**Tuning the lattice parameter a of AlCo (CsCl type) by pressure**

The aim is to find the pressure that gives AlCo (CsCl type) a lattice parameter a of 2.8415 Å, to within 0.0020 Å. Runs with PBE in GPAW settle the question. Runs are available only at the following settings: 0, 3, 6 and 9 GPa.

The first run, at 0 GPa, gives 2.8575 Å. So far the result is too high. It is known that pressure usually shortens the lattice parameters, which points the search toward 6 GPa. That run gives 2.8281 Å. A linear estimate from the last two runs points to about 3.3 GPa. The run is made at 3 GPa, the nearest available setting, and yields 2.8423 Å. This result is close enough to the target of 2.8415 Å, and the search stops after three runs.

The following table gathers every run described so far, listed in the order they were done.

```
pressure (GPa)   a (Å)
0               2.8575
6               2.8281
3               2.8423
```